Using SevenNet at the SevenNet-l3i5 level, we search for the pressure that brings the mean nearest-neighbour distance of HfVCu2O4 (P4/mmm) to 2.18 Å within 0.01 Å. Within this study, simulations are restricted to 0, 4, 8 and 16 GPa.

At 16 GPa, the initial calculation yields 2.13 Å. Physical reasoning sets the next step: pressure usually brings the atoms closer together. As the value is too low, the search continues at 4 GPa and obtains 2.16 Å. From a straight line through the two latest results, the target lies near -4.0 GPa. We use 0 GPa, the closest setting, and obtain 2.18 Å. Since this matches the target of 2.18 Å within the tolerance, no further runs are needed.